# Which of the crystals that contain gallium has the wanted Young's modulus

This entry searches 10 crystals that contain gallium for a Young's modulus of 130.92 GPa, within 5.00 GPa. Each candidate is calculated in turn with PBE in CP2K 2026.2.

For each candidate, the mean nearest-neighbour distance is known from earlier calculations. The values follow.

| candidate | structure | mean nearest-neighbour distance (Å) |
|---|---|---|
| AlGaSbAs | Pmm2 | 2.5661 |
| GaInN2 | P3m1 | 2.0367 |
| Ga2AsP | P3m1 | 2.4233 |
| Al2GaInSb2As2 | Fmm2 | 2.5907 |
| ScGaCu2O4 | P-3m1 | 1.9181 |
| AlGaCu | half-Heusler | 2.5133 |
| AlGaB2P4 | P-42m | 2.1262 |
| CsKGaAgF6 | F-43m | 2.2381 |
| Ga2Pt | antifluorite | 2.6069 |
| AlGa2BP4 | P-42m | 2.1788 |

Earlier data on crystals that contain gallium link the mean nearest-neighbour distance to the Young's modulus. A larger mean nearest-neighbour distance there mostly means a lower Young's modulus. This directs the search.

The first candidate is AlGaSbAs. Its Young's modulus comes out at 83.85 GPa. This is too low. A crystal with a smaller mean nearest-neighbour distance is next: Ga2AsP, with 2.4233 Å. It gives 108.00 GPa. A linear estimate from the last two results gives a mean nearest-neighbour distance of about 2.2878 Å. The closest remaining candidate is CsKGaAgF6, at 2.2381 Å. The result is 22.22 GPa. CsKGaAgF6 did not behave as the rule of thumb expects. Its result went further from the target. So the mean nearest-neighbour distance alone does not decide. Since the result lies below the target, I choose a candidate with a smaller mean nearest-neighbour distance. It is ScGaCu2O4 (1.9181 Å), and the result is 132.93 GPa. This crystal is the one sought. The search ends.